Calculations with MACE-MPA-0 in MACE are used to identify the thickness of a film with (001) faces that brings the mean nearest-neighbour distance of MgPb (Pmma) to 3.2214 Å, within 0.0008 Å. Only the settings 5.3, 10.7, 16 and 21.4 Å are accessible to calculation.

The first run, at 10.7 Å, gives 3.2176 Å. This value is too low, and a single run does not indicate in which direction to proceed. A second run is therefore made at 16 Å, giving 3.2200 Å. Since the previous change was in the right direction but too small, the setting is advanced to 21.4 Å, where the result is 3.2219 Å. This agrees with the target within the tolerance, so no further calculation is required.